### Searching crystals of three elements for a wanted formation energy

The task: among 15 crystals of three elements, find one whose formation energy is -0.4741 eV/atom, within 0.1000 eV/atom. We run SevenNet-0 in SevenNet for one crystal at a time. The table below lists the mean nearest-neighbour distance for every candidate, taken from earlier calculations.

```
candidate,structure,mean nearest-neighbour distance (Å)
LaAl3Cu,I4mm,2.605
Zr3TiSi4,Pm,2.578
Hf2NbN2,R3m,2.235
Hf2AlCu,P3m1,2.706
LaFe2Si2,I4/mmm,2.470
InAu4Pd7,P-43m,2.685
TiGeO4,P2_1/c,1.919
Ni2AuSn,Heusler,2.687
Rb2SnI6,Fm-3m,3.196
MgTiO3,R32,1.990
Cu5AuSn2,Amm2,2.675
HfNi2Sb,Heusler,2.717
Si3Ge2Sn3,P1,2.521
Nb3SbO10,Cm,1.924
ThNi2Ge2,P4/nmm,2.557
```

Earlier results for crystals of three elements show that those with a larger mean nearest-neighbour distance mostly have a higher formation energy. We use this to guide the choice.

Our first calculation is for Hf2NbN2. It gives -1.3459 eV/atom. Too low. The next candidate should have a larger mean nearest-neighbour distance. We choose ThNi2Ge2, whose mean nearest-neighbour distance is 2.557 Å, and get -0.7406 eV/atom. Using a straight line through the last two results, we aim for a mean nearest-neighbour distance near 2.699 Å. The best match left is Hf2AlCu, at 2.706 Å. It gives -0.1072 eV/atom. A straight line through the last two results puts the target at a mean nearest-neighbour distance of about 2.620 Å. Of the crystals left, LaAl3Cu comes nearest, at 2.605 Å. It gives -0.5038 eV/atom. This is the crystal we were looking for.